We determine the biaxial strain in the (001) plane at which ZrHfO4 (Pc) has an in-plane stress of 2.93 GPa. The tolerance is 0.40 GPa. Calculations use PBEsol as implemented in the unnamed plane-wave code. Calculations are available only at -1, -0.5, +0.5 and +1 %.

We begin with +0.5 %, which gives 2.11 GPa.

The current result is too low. It is known that more stretching needs more tensile stress. This points to +1 %, which yields 4.22 GPa. The search ends without a setting inside the tolerance. The target, 2.93 GPa, falls between the results of the neighbours +0.5 % and +1 %. Of these, +0.5 % is closer, at 2.11 GPa. A linear estimate places the target at about +0.69 %.